### Selection from films with (010) faces by maximum atomic spin moment

Among 8 films with (010) faces, one with a maximum atomic spin moment of 2.75 μB to within 0.09 μB was sought. Candidates were calculated one at a time with LDA in VASP 6.6.1. Prior to computing the properties, each structure was relaxed with PBEsol. Earlier calculations provide the density of states near the Fermi level of each candidate, as given in the table below.

```
candidate          crystal structure                     film  DOS within 0.2 eV of the Fermi level (states/eV per atom)
Ir3Ru3Se2O10(010)                  –  10 Å, Se at the surface                                                      0.698
FeCo(010)                       Cmmm                    4.0 Å                                                      1.032
NbMn(010)                       Cmmm                   13.4 Å                                                      1.242
FeCoRu(010)                        –   8 Å, Ru at the surface                                                      1.470
FeB4(010)                       Pnnm                   13.2 Å                                                      0.240
FeNiB(010)                      Ima2                   10.0 Å                                                      0.908
VMo2Si5Ge(010)                    Cm                    9.0 Å                                                      0.678
Fe2Co(010)                         –   8 Å, Fe at the surface                                                      1.130
```

Among films with (010) faces, a higher density of states near the Fermi level has mostly gone with a larger maximum atomic spin moment in earlier results, and the choice of candidates follows this trend. First in line is FeB4(010), yielding 0.27 μB. Since the value is below the target, the next choice is FeCo(010), whose density of states near the Fermi level is higher at 1.032 states/eV per atom. The result is 2.70 μB. The search thus ends with this crystal, which meets the target within the tolerance.